The question here: at what strain along [010] under uniaxial stress does the density of SrZrO3 (Pnma) reach 5.51 g/cm³, within 0.01 g/cm³? We answer it with PET-OMat-S+D3(BJ) calculations in UPET. Only the settings -3, -2, -1 and 0 % can actually be computed here.

The first run, at 0 %, gives 5.42 g/cm³. So far the result is too low. We know that stretching a crystal usually lowers its density. That points us to -2 %, and this run gives 5.48 g/cm³. Going by a straight line through the two latest runs, the target sits at about -3.0 %. We run at -3 % and obtain 5.51 g/cm³. This is within the tolerance, and no further runs are needed.